Take In6As5P (Cm). We change its share of In replaced by Al until the formation energy is −0.41 eV/atom, within 0.01 eV/atom. The calculations are PBE, done in Quantum ESPRESSO 7.5. There are runs at 0, 33.3, 66.7, 83.3 and 100 %. Those are the only settings we can use.

The search begins at 33.3 %, which gives −0.32 eV/atom. That is too high. One run does not tell us which way to go, so we try 83.3 %. It gives −0.46 eV/atom. Draw a straight line through the last two runs. It hits the target at about 65 %. The nearest setting we can use is 66.7 %, and it gives −0.41 eV/atom. That result falls inside the tolerance. The search ends here, with three runs in total.